The task is to find which of 9 tin-doped crystals that contain molybdenum has a change in volume per atom of 1.610 %, to within 0.100 %. We work through the candidates one by one. The calculations use PET-MAD-S 1.6 in UPET 0.3.1. For each candidate, the distance to the site's neighbours is already known from earlier calculations. The table shows these values.

| candidate | crystal structure | defect | mean distance to neighbours (Å) |
|---|---|---|---|
| NbMo2 | CdI2 type | Sn-doped, cell of 27 atoms | 2.9405 |
| MoSi2 | P6_222 | Sn-doped, cell of 27 atoms | 2.7462 |
| AlMoB | Cmcm | Sn-doped, cell of 30 atoms | 2.4735 |
| Ta2NbWMo2 | Cmm2 | Sn-doped, cell of 24 atoms | 2.8338 |
| Al5Mo | R-3c | Sn-doped, cell of 36 atoms | 2.8455 |
| WMoSi3Ge | P4mm | Sn-doped, cell of 24 atoms | 2.7425 |
| MoSiGe | I4mm | Sn-doped, cell of 27 atoms | 2.7379 |
| WMo7N8 | Pmm2 | Sn-doped, cell of 32 atoms | 2.4116 |
| MoP2 | Cmc2_1 | Sn-doped, cell of 36 atoms | 2.4143 |

I used a trend from earlier results for tin-doped crystals that contain molybdenum. In these, a larger distance to the site's neighbours mostly comes with a smaller change in volume per atom.

1. Our first candidate is Sn-doped WMoSi3Ge, with a calculated change in volume per atom of 3.115 %.
2. The value is too high, so the next crystal needs a larger distance to the site's neighbours. We try Sn-doped NbMo2 (2.9405 Å) and get 0.334 %.
3. A linear estimate from the last two results gives a distance to the site's neighbours of about 2.8497 Å. Sn-doped Al5Mo is the closest of the remaining candidates, with 2.8455 Å. It gives 1.596 %.

This is within the tolerance. So this crystal is the one, found after three runs.